The search concerns 9 crystals of two elements, and the goal is a heat capacity at 300 K of 25.3 J/(K·mol of atoms), within 0.2 J/(K·mol of atoms). With PBEsol in Quantum ESPRESSO, the candidates are calculated one at a time.

For every candidate the mean nearest-neighbour distance is already known from earlier calculations. The table below collects these values.

| candidate | structure | mean nearest-neighbour distance (Å) |
|---|---|---|
| TiIr3 | Cu3Au type | 2.7104 |
| YAl2 | cubic Laves | 2.9162 |
| Si3Ge | P-4m2 | 2.3663 |
| LaY3 | Cu3Au type | 3.5589 |
| Ir2P | antifluorite | 2.3957 |
| WP | WC type | 2.4462 |
| Zr3Sn | Pm-3n | 2.8642 |
| HgS | wurtzite | 2.5449 |
| ScH2 | fluorite | 2.0461 |

Within crystals of two elements, earlier results show the heat capacity at 300 K mostly rising as the mean nearest-neighbour distance does, so that a larger mean nearest-neighbour distance points to a higher heat capacity at 300 K. This guides the selection.

A first calculation, for LaY3, yields a heat capacity at 300 K of 25.8 J/(K·mol of atoms). This is too high, so a crystal with a smaller mean nearest-neighbour distance comes next: Zr3Sn, with 2.8642 Å. It gives 25.3 J/(K·mol of atoms). With 25.3 J/(K·mol of atoms), Zr3Sn reaches the target of 25.3 J/(K·mol of atoms) within the tolerance. The search took two runs.